**Search for a specific mean nearest-neighbour distance among crystals of three elements**

To find a mean nearest-neighbour distance of 2.38 Å, within 0.03 Å, among 13 crystals of three elements, I ran WC calculations in GPAW 26.7.0 for one candidate after another. The mean atomic mass is already known for all candidates:

```
candidate     structure  mean atomic mass (u)
SiGe2Sn           P-4m2                  73.0
TaNiSi     half-Heusler                  89.2
Rb2PdCl6          Fm-3m                  54.5
SrPtAs         P6_3/mmc                 119.2
KNaTe              Pnma                  63.2
ZrNiSn     half-Heusler                  89.5
CaAl2S4          spinel                  31.8
LiCdSb           P6_3mc                  80.4
GaAlP2            P-4m2                  39.7
CrAlFe2         Heusler                  47.7
GaAlN2             R-3m                  31.2
Fe6Ge2B           P-62m                  54.6
SiPbS3              R3c                  66.3
```

Among crystals of three elements, a higher mean atomic mass has generally gone together with a larger mean nearest-neighbour distance in earlier results. The selection here is guided accordingly.

The first candidate is LiCdSb, with a calculated mean nearest-neighbour distance of 2.88 Å. That is too high, so the next candidate should have a lower mean atomic mass: GaAlP2, at 39.7 u. It gave 2.37 Å. That matches the target of 2.38 Å, so this crystal is the one looked for.